# Screening films that contain arsenic by ionisation energy

The search is for a crystal among 9 films that contain arsenic whose ionisation energy is 6.0 eV, within 0.1 eV. Candidates are calculated one at a time with PBEsol in VASP. The structures entering these calculations are those obtained earlier by relaxation with PBE.

The band gap of every candidate is known from previous calculations and is collected in the following table.

| candidate | crystal structure | film | band gap (eV) |
|---|---|---|---|
| Al2AsP(11-20) | P3m1 | 5.9 Å | 1.06 |
| Na3AsS4(001) | P-42_1c | 10.8 Å | 1.79 |
| LaAsO3(001) | P2_1/m | 18.2 Å | 2.62 |
| InAs(110) | zinc blende | 17.5 Å | 0.29 |
| Na2LiGaAs2(110) | Cmce | 13.9 Å | 0.68 |
| Al2SbAs(11-20) | R3m | 12.7 Å | 0.69 |
| GaInAs2(11-20) | R3m | 8.4 Å | 0.90 |
| AlGaInAs3(010) | Imm2 | 10.4 Å | 0.74 |
| BAs(110) | zinc blende | 15.3 Å | 0.23 |

The choice of candidates rests on earlier results for films that contain arsenic: in these, a larger band gap usually comes with a higher ionisation energy.

The first candidate is InAs(110), whose ionisation energy comes out as 4.8 eV.

This is too low, so a crystal with a larger band gap comes next: Na3AsS4(001), with a band gap of 1.79 eV. It gives 6.0 eV.

The result agrees with 6.0 eV within the tolerance, which identifies this crystal as the one sought.